Task: find the thickness of a film with (111) faces that brings the mean nearest-neighbour distance of Mg2Ge (antifluorite) to 2.7403 Å (tolerance 0.0004 Å). Method: PET-OMat-S, program: UPET 0.3.1. The calculations are restricted to the settings 3.7, 7.4, 11 and 14.7 Å.

A first calculation at 3.7 Å returns 2.7313 Å. The first run, made at the end of the available range, gave too low a value. This leaves the settings on one side only. Of these, 11 Å is next, and it yields 2.7414 Å.

The target is enclosed by the runs at 3.7 Å and 11 Å. At 7.4 Å, between them, the value is 2.7404 Å. The tolerance is met, so no further run is needed.